The search covers 13 crystals that contain vanadium and looks for an elastic constant C11 of 68 GPa ± 10 GPa. Each candidate gets its own PET-OMat-S calculation in UPET.

Earlier calculations supply the volumes per atom listed here for all candidates.

\begin{tabular}{lrr}
\hline
candidate & structure & volume per atom (Å³) \\
\hline
Ba2LaVO6 & I4/m & 15.618 \\
ZrVN2 & R-3m & 10.543 \\
TiVSi & P4/nmm & 14.471 \\
VCo4Ru5 & P4/mmm & 12.784 \\
V2ReW & Heusler & 14.313 \\
VCo6Si3Ge3 & P6mm & 12.272 \\
ZrVWC2 & R3m & 12.291 \\
VInSnC & P3m1 & 20.250 \\
VWN2 & P-3m1 & 9.494 \\
LaEuV2O8 & I-4m2 & 15.213 \\
VInGeC & R3m & 19.476 \\
VSiSnC & P3m1 & 17.835 \\
VAlCoCu & P4mm & 12.379 \\
\hline
\end{tabular}

Earlier results for crystals that contain vanadium show a trend: as the volume per atom grows, the elastic constant C11 mostly falls. This trend steers the choice of the next candidate.

The first calculation treats ZrVWC2 and yields 393 GPa. That is too high, so the next candidate has a larger volume per atom: VInSnC, at 20.250 Å³. It gives 64 GPa. This is the crystal sought. The search takes two runs in all.